## Screening silicon vacancies by defect formation energy

This exercise looks for a defect formation energy of 2.425 eV, within 0.300 eV, among 10 silicon vacancies. Candidates are run one after the other with MACE-MPA-0 in MACE.

The following table gives the outward shift of the neighbours of the candidates, taken from earlier calculations.

```
candidate,crystal structure,defect,mean outward shift of neighbours (Å)
Si,I4_1/amd,"Si vacancy, +1% biaxial strain in the (001) plane, cell of 31 atoms",-0.258
HfSi2Ge2SnN8,P1,"Si vacancy (site 2 of 2), cell of 27 atoms",0.371
Ni2Pt2Si3Ge,Pm,"Si vacancy (next to 2 Ni, 4 Pt and 2 Si), cell of 31 atoms",-0.012
Si4Ge11C,Pm,"Si vacancy (site 1 of 4), cell of 31 atoms",-0.292
Nb10Si6C,P-31m,"Si vacancy, cell of 33 atoms",-0.006
Si3Sn,P3m1,"Si vacancy (next to 4 Si), cell of 35 atoms",-0.597
Si11Ge3,R3m,"Si vacancy (site 7 of 11), cell of 41 atoms",-0.321
Si2GeSnO8,C2/m,"Si vacancy, cell of 35 atoms",0.194
Si5Ge3,Pmm2,"Si vacancy (site 5 of 5), cell of 31 atoms",-0.242
Si10Ge12SnPb,P1,"Si vacancy (site 6 of 10), cell of 23 atoms",-0.348
```

The search is guided by earlier results for silicon vacancies: where the outward shift of the neighbours is larger, the defect formation energy is mostly higher too.

Starting with the Si vacancy in Si4Ge11C, we get 1.597 eV. The value is too low. The Si vacancy in Si, with a larger outward shift of the neighbours of −0.258 Å, comes next and gives 2.628 eV. This is the crystal the search was looking for.